## Selecting one of the films with (11-20) faces by its ionisation energy

Among 12 films with (11-20) faces, the aim is to find one whose ionisation energy is 5.17 eV, within 0.06 eV. Each candidate is calculated in turn with PBEsol using GPAW. Earlier calculations give the band gap of each candidate, as listed below.

```
candidate,crystal structure,film,band gap (eV)
Si2Ge3Sn(11-20),P3m1,"4.0 Å, H-capped",1.96
YHSe(11-20),P-6m2,5.7 Å,1.15
CaAl2Si2(11-20),–,"8 Å, Ca at the surface",0.35
Cd2PCl(11-20),R3m,4.3 Å,2.00
RbKCl2(11-20),R-3m,9.0 Å,4.37
GeSnTeSe(11-20),R3m,4.2 Å,0.77
AlInSbP(11-20),P3m1,8.5 Å,1.32
SiSn3(11-20),P3m1,"8.8 Å, H-capped",1.13
Si3Ge(11-20),P3m1,"7.7 Å, H-capped",1.58
CdPbTeSe(11-20),P3m1,4.6 Å,1.92
ZnSiN2(11-20),R-3m,8.5 Å,1.31
Ge(11-20),R-3,"11.1 Å, H-capped",0.29
```

Earlier results for films with (11-20) faces show that those with a larger band gap mostly have a higher ionisation energy. This guides the choice of the next candidate.

Starting with SiSn3(11-20), the ionisation energy comes out at 4.67 eV. Too low, so Cd2PCl(11-20) is tried next, with a larger band gap of 2.00 eV. Its result is 5.74 eV. By a linear estimate from the last two results, the target lies near a band gap of 1.54 eV. The closest remaining candidate is Si3Ge(11-20) (1.58 eV), which gives 4.82 eV. A straight line through the last two results puts the target at a band gap of about 1.74 eV. Among the crystals left, CdPbTeSe(11-20) comes nearest, at 1.92 eV, and gives 5.21 eV. This crystal is the one that was looked for, so the search ends after four runs.